## Search over pressure for a target change in volume per atom of Ga2Cu2Se3S (C2)

The aim is a change in volume per atom of -5.0 % for Ga2Cu2Se3S (C2), within 0.2 %, and the pressure needed for it is determined by calculation (PET-OMat-S+D3(BJ), UPET). For this question, results can be obtained at 1, 2, 3 and 4 GPa only.

A first run was made at 1 GPa, giving -1.3 %. Since the first run, at an extreme setting, gave a value that was too high, the settings on one side only are left. The next run is made with 3 GPa, giving -3.8 %. According to a straight line through the last two points, the target lies at about 4.0 GPa. A run at the nearest setting, 4 GPa, yielded -4.9 %. As the target is reached within the tolerance, the search is stopped. Three runs were made in all.

The runs reported so far are collected in the following table, in the order in which they were made.

| pressure (GPa) | change in volume (%) |
|---|---|
| 1 | -1.3 |
| 3 | -3.8 |
| 4 | -4.9 |